The task: find, among 10 films with (11-20) faces, a crystal whose ionisation energy is 7.6 eV within 0.1 eV. We run PBEsol in the unnamed code, one candidate at a time. For each candidate, the band gap is already known from earlier calculations, as listed here.

| candidate | crystal structure | film | band gap (eV) |
|---|---|---|---|
| Ga2In3As3P2(11-20) | R3m | 8.2 Å | 1.10 |
| CdPb3Te4(11-20) | R-3m | 4.5 Å | 1.13 |
| Al2Ga3As5(11-20) | R3m | 4.0 Å | 1.63 |
| Zn2Cd3Se2S3(11-20) | R3m | 6.1 Å | 1.79 |
| CdHgTeSe(11-20) | R3m | 8.9 Å | 0.81 |
| CdHClO(11-20) | P6_3mc | 3.7 Å | 3.50 |
| MgZn4Te5(11-20) | R3m | 6.5 Å | 1.58 |
| GaInAs2(11-20) | R3m | 6.2 Å | 0.28 |
| AlAuTe2(11-20) | P3m1 | 8.8 Å | 1.11 |
| InCdSbS(11-20) | R3m | 8.8 Å | 1.16 |

We can use what is known for films with (11-20) faces. In earlier results, those with a larger band gap mostly had a higher ionisation energy, so that is how we pick. Starting with InCdSbS(11-20), we get 5.1 eV. Below the target, so a larger band gap is next: CdHClO(11-20) with 3.50 eV. Result: 7.6 eV. The search stops with this crystal, since it is the one we were looking for.